Adjustment of biaxial strain in the (0001) plane to reach a chosen volume per atom for ZrMoTe4 (P-6m2)

The aim is to find the biaxial strain in the (0001) plane that brings the volume per atom of ZrMoTe4 (P-6m2) to 27.8 Å³ within 0.1 Å³, using LDA calculations performed in CP2K. The available runs are restricted to the settings 0, +1.5, +3 and +4.5 %.

A first calculation at 0 % gives 26.7 Å³.

The last value was too low. Because stretching a crystal usually gives it more volume, the search continued at +3 %, where the value is 27.8 Å³. With this result the target of 27.8 Å³ is met within the tolerance, and the search ends.